**A transverse speed of sound target and a screen of crystals of space group Im-3m**

The question is which of 10 crystals of space group Im-3m has a transverse speed of sound of 2.2 km/s, within 0.1 km/s. The transverse speed of sound is calculated with r2SCAN in the unnamed code, one candidate at a time. Below is the mean atomic mass of each candidate, which is known in advance.

| candidate | mean atomic mass (u) |
|---|---|
| Al4CoRu3 | 58.76 |
| K4I3Cl | 71.57 |
| WMo3O12 | 41.48 |
| La4Mg3Zn | 86.74 |
| Y3ScCu4 | 70.73 |
| Al4Rh3Ru | 64.72 |
| Al4RhRu3 | 64.26 |
| Al4Co3Ru | 48.22 |
| AlGa3Co4 | 58.99 |
| Al4NiRu3 | 58.73 |

Among crystals of space group Im-3m, a higher mean atomic mass mostly goes with a lower transverse speed of sound, at least in earlier results. That is a useful guide here.

The first candidate is Al4NiRu3, and its transverse speed of sound comes out as 4.0 km/s. Since the result is above the target, I picked La4Mg3Zn, with a higher mean atomic mass of 86.74 u, and got 2.2 km/s. This crystal matches 2.2 km/s within tolerance, which ends the search.